Finding the biaxial strain in the (0001) plane at which V2AlC (P6_3/mmc) reached a chosen volume per atom

Our goal was a volume per atom of 11.69 Å³, within 0.03 Å³, for V2AlC (P6_3/mmc). The question was which biaxial strain in the (0001) plane gave this, and we found out by calculation with PBE in VASP. We restricted ourselves to -2, -1, 0, +1 and +2 %, because no calculations could be carried out at any other setting.

We began with a run at 0 %, which gave 12.04 Å³. We were too high at this stage. Since stretching a crystal usually gives it more volume, we moved to -2 %, on the side that should correct this. That run gave 11.71 Å³. This was within the tolerance, so the search stopped here.